At which thickness of a film with (100) faces does the ionisation energy of RbGeCl3 (P2_1/m) reach 5.73 eV, within 0.02 eV? This question is answered by calculations with PBE+D3(BJ) in SIESTA. Structural relaxation was carried out beforehand, with PBEsol. The setup permits calculations at 5.5, 10.9, 16.4 and 21.9 Å, and no other values can be chosen.

The run at 16.4 Å serves as a starting point and gives 5.68 eV. Too low so far. To find out which way the value moves, we try 5.5 Å and obtain 6.22 eV. As the target lies between the values found at 5.5 Å and 16.4 Å, the next calculation uses 10.9 Å. It gives 5.74 eV. Since this is within the tolerance, the search is complete.